Which of 10 crystals that contain calcium has a formation energy of -0.977 eV/atom, within 0.100 eV/atom? The formation energy is calculated with PBEsol in Quantum ESPRESSO, one candidate at a time. Values of volume per atom from prior calculations are available for all candidates:

```
candidate	structure	volume per atom (Å³)
K2CaZnF6	P4/mmm	15.231
BaCaNb2O6	Fm-3m	13.123
CaSnBN	P4/nmm	17.163
CaCN2	R-3m	14.251
BaCaZr2O6	Pmm2	14.332
Sr2CaSe3	P-3m1	28.124
Ca3MgO4	Pm-3m	12.700
CaCd5O6	P-62m	15.279
CaIn2Se4	Aem2	27.897
Ca3CdHg2	P-3m1	26.018
```

The choice is guided by earlier results for crystals that contain calcium: in these, a larger volume per atom mostly accompanies a higher formation energy.

1. The search begins with BaCaNb2O6. Its formation energy is calculated as -2.894 eV/atom.
2. This is too low, so a crystal with a larger volume per atom is taken next: Ca3CdHg2, whose volume per atom is 26.018 Å³. It gives -0.536 eV/atom.
3. This is too high, so a crystal with a smaller volume per atom is taken next: CaSnBN, whose volume per atom is 17.163 Å³. It gives -0.396 eV/atom.
4. The result for CaSnBN moved away from the target, contrary to the rule of thumb. The volume per atom therefore does not decide the matter alone. The search continues. Since the result is too high, CaCN2 is chosen next for its smaller volume per atom of 14.251 Å³. The result is -0.954 eV/atom.

This lies within the tolerance of the target, and the crystal is the one looked for. The search ends after four runs.